For Al6Sb2As3P (Pmm2), the strain along [010] under uniaxial stress that gives a mean nearest-neighbour distance of 2.4891 Å, within 0.0008 Å, is sought with LDA calculations in VASP. Available settings for runs: -2.4, -1.2, 0, +1.2 and +2.4 %, and none in between.

Starting at -1.2 % gives 2.4774 Å.
The current value is too low. As stretching a crystal usually moves its atoms apart, the search steps to +1.2 % and obtains 2.4871 Å.
Right direction, too short a step. The next run, at +2.4 %, gives 2.4892 Å.
That is close enough to 2.4891 Å, within tolerance, so no further run is made.